Which of these 10 crystals that contain hafnium has a band gap of 3.50 eV, to within 0.10 eV? To find out, we calculate the band gap for one candidate at a time, using MS2 in VASP 6.6.1. Before these calculations, the crystal structures had been relaxed with PBEsol.

We already know the mean atomic mass of every candidate. It is shown in the table below.

| candidate | structure | mean atomic mass (u) |
|---|---|---|
| HfTiO4 | I4_1/a | 48 |
| Hf4CrN5 | I4/m | 84 |
| HfTa3C4 | P-43m | 96 |
| HfTaNbC3 | I4mm | 81 |
| HfMoAs4 | Cm | 96 |
| HfMoN2 | P-6m2 | 76 |
| KYHf2O6 | P4/mmm | 58 |
| BaHf2SnO6 | P4/mmm | 71 |
| HfSn3O8 | Pmmm | 55 |
| HfSi7C8 | P3m1 | 29 |

Earlier calculations on crystals that contain hafnium show a trend that guides our choice: crystals of this kind with a higher mean atomic mass mostly have a smaller band gap. Our first choice is BaHf2SnO6, and the calculation gives 3.23 eV. Since the value is too low, a crystal with a lower mean atomic mass is chosen next. This is KYHf2O6, with 58 u, and it gives 3.35 eV. If we draw a straight line through the last two results, it reaches the target at a mean atomic mass of roughly 42 u. The closest remaining candidate is HfTiO4 (48 u), which gives 3.55 eV. HfTiO4 meets the target with 3.55 eV. The search took three runs.